## Crystals of three elements: screening for a given elastic constant C11

Among 9 crystals of three elements, I wanted one with an elastic constant C11 of 175.0 GPa, to within 5.0 GPa. The elastic constant C11 was calculated with HSEsol in the unnamed plane-wave code for one candidate at a time. For each candidate, the volume per atom from earlier calculations is as follows.

```
candidate,volume per atom (Å³)
InCuSn (half-Heusler),20.94
ZrTaC2 (P-3m1),11.70
Fe2PtSn (F-43m),14.76
CuPd2Sn (P4/mmm),14.94
SrNiBr6 (R-3m),29.55
InNiSn (half-Heusler),18.83
Y3CdN (Pm-3m),21.87
HfZn3Al3 (R-3m),17.81
Y3CuN (Pm-3m),20.82
```

For crystals of three elements, earlier results point to a pattern: a larger volume per atom usually comes with a lower elastic constant C11. That is what I went by here.

First candidate: Y3CuN, with 87.4 GPa. That is too low, so next is a crystal with a smaller volume per atom: HfZn3Al3, with 17.81 Å³. It gives 197.6 GPa. Linear estimate: volume per atom of about 18.43 Å³. Nearest candidate left: InNiSn (18.83 Å³), result 177.4 GPa. This crystal fits the target within the tolerance, and I stopped the search after three runs.